For GaIn4Sb4P (Cm), we look for the biaxial strain in the (010) plane at which the mean nearest-neighbour distance comes to 2.6412 Å, allowing a deviation of 0.0020 Å. Each run uses r2SCAN in VASP 6.6.1. Calculations are available only at the following settings: -2, -1, 0, +1 and +2 %.

At 0 %, the first result is 2.6599 Å.

The value so far is too high. Because stretching a crystal usually moves its atoms apart, the next setting should lie on the side this indicates, so we try -1 %. It gives 2.6482 Å.

The linear estimate from the last two runs is about -1.6 %. Taking the nearest setting, -2 %, we find 2.6365 Å.

The settings -2 % and -1 % are neighbours, and the target of 2.6412 Å lies between their results, yet neither result is close enough. The nearer one is -2 %, with 2.6365 Å. A straight line between the two results reaches the target at about -1.6 %.